Among 14 crystals of space group I4_1/a, I look for one with a minimum direct gap of 4.8 eV, allowing 0.2 eV either way. Each candidate is calculated separately with r2SCAN in VASP. The table shows the mean nearest-neighbour distance of the candidates, taken from earlier calculations.

| candidate | mean nearest-neighbour distance (Å) |
|---|---|
| CaWSe4 | 2.4495 |
| VInO4 | 1.8160 |
| Li4PH | 1.9947 |
| KIO4 | 1.9419 |
| YAsO4 | 1.8107 |
| YVO4 | 1.8316 |
| SrMoSe4 | 2.4681 |
| KTcSe4 | 2.4519 |
| MoPbO4 | 1.9184 |
| CaWO4 | 1.9062 |
| ZrHfO4 | 2.0518 |
| ZnCu2O4 | 1.8717 |
| ZnAg2O4 | 2.0103 |
| CaCu2O4 | 1.9186 |

Earlier results on crystals of space group I4_1/a link a larger mean nearest-neighbour distance to a smaller minimum direct gap in most cases, and I rely on that when picking candidates.

The first candidate is CaCu2O4. Its minimum direct gap comes out as 0.9 eV. That is too low, so I turn to a crystal with a smaller mean nearest-neighbour distance: YAsO4, whose mean nearest-neighbour distance is 1.8107 Å. It gives 4.8 eV. This is the crystal I was looking for, so the search ends here.